Which of 11 crystals of space group C2/m that contain nitrogen has a shear modulus of 71.21 GPa, within 2.00 GPa? To answer this, SevenNet-l3i5 calculations in SevenNet were run for one candidate at a time. The formation energy of each candidate was known from earlier calculations and is listed below.

```
candidate,formation energy (eV/atom)
HfNb2N3,-1.23
Sc4InN5,-1.50
Ta2Nb2CrN5,-0.81
Zr2HfN3,-1.75
Hf7NbN8,-1.70
HfTiN2,-1.68
AlGa6N7,-0.17
Zr7NbN8,-1.62
Ti4NbN5,-1.62
Ti7NbN8,-1.67
Ti2TaNb2N5,-1.28
```

Earlier data on crystals of space group C2/m that contain nitrogen linked a higher formation energy with a lower shear modulus in most cases. This relation, limited to crystals of space group C2/m that contain nitrogen, directed the search.

Candidate 1, Ti2TaNb2N5, gave a shear modulus of 97.29 GPa. The result lay above the target. The next candidate, Ta2Nb2CrN5, had a higher formation energy (−0.81 eV/atom) and gave 62.08 GPa. Since the value fell short of the target, HfNb2N3 was chosen for its lower formation energy of −1.23 eV/atom. Its result was 87.18 GPa. The search, aimed at 71.21 GPa, stopped with no candidate left to try in the indicated range. The data collected and the rule guiding the search put the formation energy of the wanted crystal between −1.23 eV/atom and −0.81 eV/atom. The closest value obtained was 62.08 GPa, for Ta2Nb2CrN5.